For ZnCdTe2 (P3m1), we vary the biaxial strain in the (0001) plane until the strain normal to the plane matches 1.9 % to within 0.2 %, calculated with PET-OMAD-S in UPET. The accessible settings are restricted to -3, -1.5, +1.5 and +3 %.

A first calculation at -1.5 % returns 0.9 %. The value obtained so far is too low. It is known that a crystal that is stretched in a plane usually gets thinner across it, so the search moves to -3 % and obtains 2.0 %.

No further adjustment is required, as this result meets the tolerance. Linear interpolation places exactly 1.9 % at roughly -2.86 %.